**Finding the strain along [001] under uniaxial stress at which Ge (diamond) reaches a given density**

At which strain along [001] under uniaxial stress does the density of Ge (diamond) come to 5.284 g/cm³, within 0.005 g/cm³? This is found out here by a series of calculations with r2SCAN, carried out in GPAW. It should be kept in mind that runs are possible at -2, -1, 0, +1 and +2 % and at no other settings.

To begin with, a calculation is made at 0 %. It gives 5.262 g/cm³. A value that is too low has been obtained. As stretching a crystal usually lowers its density, the next run is made at −1 %. This run yields 5.287 g/cm³.

The result is close enough to the target, 5.284 g/cm³, and no further runs are needed. In total, two runs were made. When the results of the runs are interpolated, a setting of about −0.88 % is found for exactly 5.284 g/cm³.